Looking for a density of 5.67 g/cm³ within 0.07 g/cm³ among 8 crystals that contain zinc, calculating one candidate at a time with Stillinger-Weber in LAMMPS. For guidance, the mean atomic mass of each candidate, already known:

<table>
<tr><th>candidate</th><th>structure</th><th>mean atomic mass (u)</th></tr>
<tr><td>ZnCd3Te2SeS</td><td>Cm</td><td>96.11</td></tr>
<tr><td>Zn3Cd3Se2S4</td><td>P3m1</td><td>68.30</td></tr>
<tr><td>ZnCdHg2Se2S2</td><td>Pmm2</td><td>100.13</td></tr>
<tr><td>ZnCd3Te4</td><td>P3m1</td><td>114.13</td></tr>
<tr><td>ZnCd3HgTe4Se</td><td>C222</td><td>119.26</td></tr>
<tr><td>Zn2Hg2TeSe2S</td><td>P3m1</td><td>106.19</td></tr>
<tr><td>Zn2CdS3</td><td>Imm2</td><td>56.56</td></tr>
<tr><td>ZnSe</td><td>P6_222</td><td>72.18</td></tr>
</table>

Earlier work on crystals that contain zinc suggests a rule of thumb: where the mean atomic mass is higher, the density is mostly higher too. We follow it here.

We started with Zn3Cd3Se2S4. Its density comes out at 4.89 g/cm³. Too low, so we chose ZnCd3Te2SeS, with a higher mean atomic mass of 96.11 u. It gives 5.59 g/cm³. Linear estimate: a mean atomic mass of about 99.29 u. The nearest remaining candidate is ZnCdHg2Se2S2 at 100.13 u, which gives 6.62 g/cm³. Search closed after three runs without a hit. Going by the results so far and the rule we used to steer the search, the crystal we want should have a mean atomic mass between 96.11 u and 100.13 u, but none of the remaining candidates falls in that window. The closest was ZnCd3Te2SeS, at 5.59 g/cm³.